The aim is to find the biaxial strain in the (001) plane at which LaCuSeO (P4/nmm) has a volume per atom of 18.42 Å³, within 0.02 Å³. The runs use PET-MAD-S 1.6 in UPET 0.3.1. Calculations are available only at 0, +1, +2 and +3 %.

A first calculation at 0 % yields 18.12 Å³. The last result was too low. In general, stretching a crystal usually gives it more volume. This led to +1 % as the next setting, with a result of 18.22 Å³. By a linear estimate, the target lies at about +3.0 %. The run is made at +3 %, the nearest possible setting. It yields 18.42 Å³. This is within the tolerance, and the search ended.